Finding the share of Co replaced by Ir that gives MnCoGe2 (P6/mmm) a target mean nearest-neighbour distance

For MnCoGe2 (P6/mmm) we ask which share of Co replaced by Ir gives a mean nearest-neighbour distance of 2.4687 Å within 0.0040 Å. The answer comes from a series of MACE-MPA-0 calculations carried out in MACE 0.3.16. Only 0, 33.3, 66.7 and 100 % can be chosen as settings for a run.

The starting run at 0 % comes out at 2.4502 Å. The first run used a setting at one end of the range, and its value came out too low. That leaves only settings on one side, so the next run uses 66.7 %, which gives 2.4845 Å. A straight line through the last two runs reaches the target at about 36 %. The nearest setting available is 33.3 %, and it gives 2.4708 Å. This is close enough to 2.4687 Å, so the search is complete after three runs.